Calculations with PBEsol in GPAW determine the strain along [100] under uniaxial stress at which the density of SiGe5Sn2 (Pm) comes to 5.14 g/cm³, within 0.01 g/cm³. Runs can be performed at 0, +1.5, +3 and +4.5 % and at no other setting.

A first run at +3 % yields 5.10 g/cm³. Because stretching a crystal usually lowers its density, a value that is too low calls for a move to 0 %. That setting gives 5.18 g/cm³. A straight line through the last two runs reaches the target at about +1.5 %. The nearest available setting, +1.5 %, gives 5.14 g/cm³. The result is within the tolerance, so the search stops here, after three runs.